Which share of Ag replaced by K brings the band gap of AgCl (rock salt) to 1.1 eV, within 0.1 eV? The answer is sought with PBE+D4 in CP2K 2026.2. Calculations are available only at the following settings: 0, 25, 50, 75 and 100 %.

A first calculation at 100 % yields 5.1 eV. Starting at an extreme setting gave a value above the target. The remaining candidates therefore all lie on one side, and 50 % is tried next. The result is 1.5 eV. The last step went the right way but not far enough, so 0 % comes next. It gives 0.9 eV. Drawing a straight line through the last two results puts the target near 17 %. At the nearest setting, 25 %, the result is 1.1 eV. With this value inside the tolerance, no further runs are needed.